The question here is which biaxial strain in the (11-20) plane gives Mn2CoNiSb2 (R3m) a strain normal to the plane of -1.14 %, within 0.10 %. I calculated it with MACE-MPA-0 in MACE. The only settings available for runs are -1.6, -0.8, +0.8 and +1.6 %.

I began with -1.6 % and got 1.08 %. The result so far is too high. Since a crystal that is stretched in a plane usually gets thinner across it, I moved to +0.8 %, which gives -0.55 %.

Drawing a straight line through the last two results puts the target near +1.67 %. So next is +1.6 %, giving -1.10 %. That is close enough to -1.14 %, so I ended the search here.